# Band gap of crystals that contain selenium: search for a target value

This section searches 14 crystals that contain selenium for a band gap of 4.810 eV, within 0.100 eV. Calculations are done individually with the unnamed code, using HSE06. The calculations were performed on structures previously relaxed with r2SCAN. Known values of the mean atomic mass for all candidates are given in the following table.

| candidate | mean atomic mass (u) |
|---|---|
| Sc2Se3 (Immm) | 65 |
| RuPSe (P2_1/c) | 70 |
| AlAgHg2Se4 (I-42m) | 106 |
| Cu2ZnSnSe4 (I-4) | 78 |
| Mg2TeSe (I-42d) | 64 |
| AlGaSe5 (I-4) | 70 |
| TaNbV2Se8 (P-1) | 84 |
| ZnSe (zinc blende) | 72 |
| SeO2 (P2_12_12_1) | 37 |
| Nb4VSe8 (P6_3/mmc) | 81 |
| Cd3HgSe4 (P3m1) | 107 |
| Cd2TeSe (I-42d) | 108 |
| MnCd3Se4 (Pmm2) | 89 |
| Cd4TeSe3 (Pm-3m) | 102 |

The selection uses a trend from earlier results for crystals that contain selenium: where the mean atomic mass is higher, the band gap is mostly smaller. The first candidate is Sc2Se3. Its band gap comes out as 1.450 eV. Too low. Moving to a lower mean atomic mass, the next run is SeO2 (mean atomic mass 37 u), with a result of 4.746 eV. The crystal therefore matches the target, and no further candidates are needed.